Which of 14 crystals that contain indium has a density of states near the Fermi level of 0.410 states/eV per atom, within 0.020 states/eV per atom? To answer this, we calculated the density of states near the Fermi level of the candidates one at a time, with r2SCAN in VASP. As a starting point, the mean nearest-neighbour distance of each candidate, obtained in earlier calculations, is given in the table below.

\begin{tabular}{lrr}
\hline
candidate & structure & mean nearest-neighbour distance (Å) \\
\hline
In2SnSe4 & I-4m2 & 2.704 \\
In3Cu & P6\_3/mmc & 2.822 \\
InAgAu & half-Heusler & 2.785 \\
BeInAs & P6\_3/mmc & 2.570 \\
In2CuAuSn4 & P-3m1 & 2.797 \\
InAgAu2 & F-43m & 2.882 \\
AlInAu2Sb4 & P222 & 2.826 \\
Al2In2PN3 & Pmm2 & 2.049 \\
La3In & Cu3Au type & 3.590 \\
InCu3AgBi & P-6m2 & 2.611 \\
Al3In2As3N2 & R3m & 2.242 \\
MgIn2 & I4/mmm & 3.156 \\
GaIn3Ag3Sb & Pm & 2.795 \\
In3Pd2 & P-3m1 & 2.757 \\
\hline
\end{tabular}

Earlier results for crystals that contain indium show that those with a larger mean nearest-neighbour distance mostly also have a higher density of states near the Fermi level, and this was used to guide the choice of candidates.

For La3In, the first candidate, the density of states near the Fermi level turned out to be 1.395 states/eV per atom. The result was too high. We therefore chose a candidate with a smaller mean nearest-neighbour distance, BeInAs with 2.570 Å, and obtained 0.217 states/eV per atom. A linear estimate from the latest two points places the target at a mean nearest-neighbour distance of about 2.737 Å, and In3Pd2, whose mean nearest-neighbour distance of 2.757 Å is closest among those left, gave 0.274 states/eV per atom. Drawing a straight line through the two most recent results points to a mean nearest-neighbour distance of roughly 3.203 Å. Among the candidates left, MgIn2 lies closest, at 3.156 Å, and its calculation returned 0.419 states/eV per atom. This is the crystal that was sought, so the search ended here after four runs.